Which of 9 crystals of space group Imm2 has a transverse speed of sound of 1.9 km/s, within 0.1 km/s? We calculate the transverse speed of sound one candidate at a time with MACE-MPA-0 in MACE.

The candidates and their known mean atomic masses:

| candidate | mean atomic mass (u) |
|---|---|
| B3PN2 | 15.2 |
| GaIn2B2Sb5 | 93.0 |
| Zn2Hg3Te5 | 137.1 |
| Hf2Ti2AlN5 | 55.0 |
| TiNbMo2 | 83.2 |
| Al3CoNi | 39.7 |
| Zn4CuO5 | 40.5 |
| GaIn2Sb3 | 110.8 |
| MgCd4Te5 | 111.2 |

For crystals of space group Imm2, earlier results link a higher mean atomic mass mostly to a lower transverse speed of sound. We pick candidates with this in mind.

The search begins with B3PN2 and obtains 5.9 km/s.

Since the value is too high, we choose Zn2Hg3Te5, with a higher mean atomic mass of 137.1 u, and obtain 1.5 km/s.

The value lies below the target, so the next candidate has a lower mean atomic mass: MgCd4Te5 at 111.2 u, giving 1.5 km/s.

Too low, so we turn to a lower mean atomic mass and pick GaIn2B2Sb5 (93.0 u). The result is 1.9 km/s.

The result satisfies the target 1.9 km/s, so the search ends here. It takes four runs.